### Selection of a crystal by minimum direct gap from crystals that contain lithium

Which of 11 crystals that contain lithium has a minimum direct gap of 1.88 eV, within 0.20 eV? The minimum direct gap is calculated with r2SCAN in GPAW, one candidate at a time. Structural relaxation was done in advance, with PBE.

The candidates and their known mean atomic masses:

| candidate | structure | mean atomic mass (u) |
|---|---|---|
| Li2NbBiO6 | R-3 | 41 |
| LiPbBO4 | I-4 | 41 |
| Li2AgF3 | I4/mmm | 30 |
| LiCdAs | half-Heusler | 65 |
| Li8SeS3 | Pm-3m | 19 |
| LiGaF4 | R-3m | 25 |
| LiAlTe2 | R-3m | 72 |
| LiBiO3 | R-3c | 53 |
| LiCuIBr | R3m | 69 |
| Li4ZrS3O | Cmc2_1 | 26 |
| Li2HfF6 | P-31m | 34 |

Earlier results for crystals that contain lithium show that those with a higher mean atomic mass mostly have a smaller minimum direct gap. This guides the choice of candidates.

Run 1: LiCuIBr, with a minimum direct gap of 1.57 eV. This is too low, so the next candidate has a lower mean atomic mass: LiCdAs, with 65 u. It gives 0.31 eV. The result for LiCdAs moved away from the target, against the rule of thumb. The mean atomic mass alone does not decide the outcome. The search continues. Since the value is below the target, the search moves to a lower mean atomic mass. LiBiO3, at 53 u, yields 0.90 eV. The last two results define a straight line that reaches the target at a mean atomic mass of about 33 u. The next candidate, Li2HfF6 (34 u), gives 8.25 eV. This is too high, so the next candidate has a higher mean atomic mass: Li2NbBiO6, with 41 u. It gives 1.89 eV. The crystal meets the criterion, so no further candidate is needed. Total: five runs.